To find, among 14 crystals of three elements, the one with a transverse speed of sound of 3.02 km/s, within 0.07 km/s, I calculated the candidates one by one using PET-OMat-S in UPET. Each candidate's mean nearest-neighbour distance was already available from earlier calculations, and the table below lists them.

```
candidate	structure	mean nearest-neighbour distance (Å)
Ti2VFe3	P-3m1	2.505
MnFe2Co	P3m1	2.412
TiMnRh2	Heusler	2.660
NaMgSb	P4/nmm	3.008
MnAlMo	I4mm	2.527
Cr2AlN	P6_3/mmc	2.138
SrNi2O3	Cmmm	2.026
Zr2Nb4C3	P-3m1	2.228
Ti2GaFe3	P6_3/mmc	2.506
LuYZn17	R3m	2.626
Si6SnC7	R3m	1.906
CrFeTe2	Imm2	2.679
MgCdTe2	P3m1	2.835
LaY3Al8	I-42d	2.946
```

Since earlier results for crystals of three elements show that a larger mean nearest-neighbour distance mostly comes with a lower transverse speed of sound, I let this guide the choice.

To begin with I took Cr2AlN, which gave 3.49 km/s. That is too high, so next I took a crystal with a larger mean nearest-neighbour distance: Zr2Nb4C3, whose mean nearest-neighbour distance is 2.228 Å. It gave 2.97 km/s. This time the result was 2.97 km/s for Zr2Nb4C3, close enough to 3.02 km/s, and two runs had been enough.